**A search among crystals that contain phosphorus for a given density of states near the Fermi level**

Which of 10 crystals that contain phosphorus reaches a density of states near the Fermi level of 0.46 states/eV per atom within 0.02 states/eV per atom? We answer this by calculating each candidate in turn with PBEsol in GPAW. The following table collects the volume per atom of the candidates, taken from earlier calculations.

| candidate | structure | volume per atom (Å³) |
|---|---|---|
| WP | I4_1md | 14.321 |
| Ba2Cu2AsP | P-6m2 | 23.585 |
| GeSnPCl | R3m | 22.530 |
| TaW2MoP4 | Cm | 14.546 |
| CdSnP2 | R3m | 25.196 |
| InB2P3 | Imm2 | 15.105 |
| HfMoPC | P3m1 | 13.468 |
| Si2GeSnP4 | I-4 | 19.431 |
| MnWAsP | P3m1 | 14.120 |
| NaTaP2 | R-3m | 18.643 |

The search draws on earlier results for crystals that contain phosphorus, in which the density of states near the Fermi level is mostly lower where the volume per atom is larger.

The first candidate is CdSnP2, and its density of states near the Fermi level comes out as 0.14 states/eV per atom. Too low. The next candidate, NaTaP2, has a smaller volume per atom (18.643 Å³) and yields 0.35 states/eV per atom. A linear estimate from the last two results suggests a volume per atom of about 15.210 Å³. Among those left, InB2P3 is closest with 15.105 Å³. Its result is 0.06 states/eV per atom. The result for InB2P3 moves away from the target, against the rule of thumb, so the volume per atom is not all that counts. The search goes on. Since the value lies below the target, we choose a smaller volume per atom and calculate HfMoPC (13.468 Å³), which gives 0.45 states/eV per atom. That matches the target of 0.46 states/eV per atom, and the search stops after four runs.